Finding the pressure that gives In2Ag (I4/mcm) a target c-axis phonon-limited resistivity at 300 K

We want the c-axis phonon-limited resistivity at 300 K of In2Ag (I4/mcm) to come to 10.4 μΩ cm, give or take 0.1 μΩ cm, and we look for the pressure that does this. Each run is a PBEsol calculation in the unnamed code. Keep in mind that runs are possible only at 0, 1, 2 and 4 GPa.

At 0 GPa, the starting point, the result is 11.4 μΩ cm. The first run used a setting at one end of the range, and its value came out too high. That leaves only settings on one side, so the next run uses 2 GPa, which gives 9.7 μΩ cm.

A linear estimate from the last two runs puts the target near 1.2 GPa. We run at 1 GPa, the closest available setting, and get 10.5 μΩ cm. With 10.5 μΩ cm at 1 GPa, we are within range of 10.4 μΩ cm, and the search ends after three runs.